Selecting a crystal by volume per atom from crystals that contain phosphorus

To find which of 12 crystals that contain phosphorus has a volume per atom of 27.35 Å³ within 0.70 Å³, I calculated the candidates one by one using VASP 6.6.1 at the PBEsol level. For all candidates the mean atomic mass is known beforehand, as shown here.

<table>
<tr><th>candidate</th><th>structure</th><th>mean atomic mass (u)</th></tr>
<tr><td>Ga2In3AsP4</td><td>R3m</td><td>68.3</td></tr>
<tr><td>Mg3AsP</td><td>P3m1</td><td>35.8</td></tr>
<tr><td>AlGa4InAs5P</td><td>Cm</td><td>68.9</td></tr>
<tr><td>In8As5P3</td><td>Amm2</td><td>86.6</td></tr>
<tr><td>AlGa4P5</td><td>I-4m2</td><td>46.1</td></tr>
<tr><td>InB3P2N2</td><td>Amm2</td><td>29.7</td></tr>
<tr><td>B5P3N2</td><td>Imm2</td><td>17.5</td></tr>
<tr><td>Al3Ga3Sb5P</td><td>Cm</td><td>77.5</td></tr>
<tr><td>Hf2Ni8As3P</td><td>Amm2</td><td>77.3</td></tr>
<tr><td>Ni3P</td><td>I-4</td><td>51.8</td></tr>
<tr><td>Y3ScP4</td><td>Pm-3m</td><td>54.4</td></tr>
<tr><td>Ga3BP4</td><td>R3m</td><td>43.0</td></tr>
</table>

In earlier results for crystals that contain phosphorus, those with a higher mean atomic mass mostly had a larger volume per atom. I relied on this when choosing the next candidate. A first calculation for AlGa4P5 gave 20.16 Å³. With the result too low, a higher mean atomic mass was called for, and AlGa4InAs5P (68.9 u) came next, giving 23.15 Å³. This is too low, so I turned to a crystal with a higher mean atomic mass: In8As5P3, whose mean atomic mass is 86.6 u. It gave 27.15 Å³. The calculation for In8As5P3 gave 27.15 Å³, which meets the target of 27.35 Å³.